At what pressure does the density of CrSBr (Pmmn) reach 4.663 g/cm³, within 0.030 g/cm³? We answer this with rev-vdW-DF2 calculations in VASP. Only 0, 2, 4 and 6 GPa can be used as settings for the runs.

The run at 0 GPa comes out at 4.116 g/cm³. At this stage the value is too low. Given that pressure raises the density, the next setting is 4 GPa, at 4.591 g/cm³. The change was in the right direction but too small, so the next run is at 6 GPa, giving 4.752 g/cm³. No setting meets the tolerance. The target of 4.663 g/cm³ lies between the results for the neighbouring settings 4 GPa and 6 GPa, but neither is close enough. The closer is 4 GPa, at 4.591 g/cm³. A straight line between the two results reaches the target at about 4.9 GPa.